# Finding the strain along [001] under uniaxial stress that gives SrCaZrTiO6 (P-42c) the volume per atom we want

At which strain along [001] under uniaxial stress does SrCaZrTiO6 (P-42c) reach a volume per atom of 12.396 Å³, within 0.008 Å³? We answer that by running PET-OMAD-S calculations in UPET 0.3.1. Keep in mind that the choices are -1, 0, +1 and +2 %. We can't do a run at any other setting.

The first run, at 0 %, gives 12.349 Å³. So far the result is too low. The physics helps here: stretching a crystal usually gives it more volume. Following that, we pick +1 %, which comes out at 12.400 Å³. That's within the tolerance of the target, so we can stop here. Between the runs, exactly 12.396 Å³ would fall at approximately +0.92 %, by interpolation.